## Target volume per atom within crystals that contain barium

Goal: find which of 14 crystals that contain barium has a volume per atom of 25.98 Å³, within 0.70 Å³. The volume per atom is calculated for one candidate at a time with LDA in GPAW 26.7.0. For guidance, the known mean atomic mass of all candidates:

| candidate | mean atomic mass (u) |
|---|---|
| Ba2TaAsO6 (Fm-3m) | 62.7 |
| BaPb3 (R-3m) | 189.7 |
| BaSrZr2O6 (P4/mmm) | 50.3 |
| Ba2TiPbO6 (Amm2) | 62.6 |
| BaSrTi2O6 (Fm-3m) | 41.7 |
| BaCuTeF (P4/nmm) | 86.9 |
| Ba2ZrSnO6 (Fm-3m) | 58.1 |
| BaSrCuO3 (Imm2) | 56.1 |
| Ba2TiTaO6 (P4/mmm) | 59.9 |
| BaAuSb (P6_3/mmc) | 152.0 |
| BaVZnO4 (I4mm) | 45.4 |
| BaI2 (Pnma) | 130.4 |
| BaCd2As2 (P-3m1) | 102.4 |
| BaCu3O4 (Cmmm) | 49.0 |

The choice follows earlier results for crystals that contain barium: those with a higher mean atomic mass mostly have a larger volume per atom as well. A first calculation for BaAuSb gives 29.23 Å³. Since the value is too high, BaI2 is tried next for its lower mean atomic mass of 130.4 u. It gives 38.91 Å³. The result for BaI2 moved away from the target, against the rule of thumb, so the mean atomic mass is not all that counts. The search goes on. Since the value is too high, Ba2TiPbO6 is tried next for its lower mean atomic mass of 62.6 u. It gives 13.92 Å³. Linear estimate from the last two results: a mean atomic mass of about 95.3 u. Next is BaCd2As2 (102.4 u), the closest left, with 25.80 Å³. This is the crystal sought, and the search ends.